This section searches for the pressure that gives In3Ni2Pd (Cmmm) a mean nearest-neighbour distance of 2.630 Å, with a tolerance of 0.004 Å. All runs use PBEsol, as implemented in SIESTA 5.4.2. Calculations are available only at 0, 3, 6 and 12 GPa.

We start at 0 GPa, which gives 2.648 Å.

So far the value is too high. The next setting, 6 GPa, is chosen on the side indicated by the fact that pressure usually brings the atoms closer together, and it gives 2.608 Å.

Drawing a straight line through the last two results gives about 2.7 GPa for the target. We use 3 GPa, the nearest available setting, and obtain 2.627 Å.

This run is within the tolerance, and the search concludes after three runs.

The table below lists all runs described above, in the order in which they were performed.

```
pressure (GPa)	mean nearest-neighbour distance (Å)
0	2.648
6	2.608
3	2.627
```